The search covers 11 crystals of four elements and looks for an effective hole mass of 1.502 mₑ within 0.070 mₑ. Each candidate is calculated in turn with PW91 in GPAW. Structure relaxation was done separately, with PBEsol.

From earlier calculations, the candidates have the following values of band gap:

| candidate | band gap (eV) |
|---|---|
| Mg3PbTe2Se2 (Cm) | 1.7 |
| NaMgHCl2 (P2/m) | 4.3 |
| ScInSi2O7 (C2) | 3.7 |
| Li2NbBiO6 (R3) | 1.6 |
| Al2CdTe2Se2 (C2) | 1.6 |
| HfTiSe2S2 (C2) | 1.3 |
| SrTi2PbO6 (P4mm) | 1.9 |
| Li2NbVO6 (R3) | 2.9 |
| NaLiGa2Te4 (P-42c) | 0.9 |
| ZnCdC2O6 (R-3) | 3.3 |
| Al3InSn2O8 (Cm) | 1.3 |

The choice is guided by earlier results for crystals of four elements: a larger band gap there mostly comes with a larger effective hole mass. Run 1: NaMgHCl2, giving 1.820 mₑ. Since the value is too high, the next candidate is ScInSi2O7, whose band gap is smaller (3.7 eV). Result: 2.314 mₑ. Against the rule of thumb, ScInSi2O7 moved the result away from the target. Band gap alone does not decide, and the search goes on. Next, with a smaller band gap: SrTi2PbO6 (1.9 eV), giving 1.520 mₑ. With this crystal the target 1.502 mₑ is met, and the search ends after three runs.